To find the biaxial strain in the (001) plane at which ZrHf2TaO8 (Pmm2) has a mean nearest-neighbour distance of 2.0548 Å (within 0.0010 Å), I ran a series of PBE calculations with VASP. The choice is restricted to -1, -0.5, 0, +0.5 and +1 %, since those are the only settings at which runs can be made.

The search begins at 0 %, which gives 2.0647 Å. The value so far is too high, and since stretching a crystal usually moves its atoms apart, the next setting to try is -0.5 %, which gives 2.0598 Å.

Drawing a straight line through the two most recent points puts the target near -1.01 %, so the next run is at -1 %, the closest setting available, and it yields 2.0548 Å. That meets the target within the tolerance, so we can stop here.

For reference, here are all the runs described above, in the order I made them:

```
strain (%)	mean nearest-neighbour distance (Å)
0	2.0647
-0.5	2.0598
-1	2.0548
```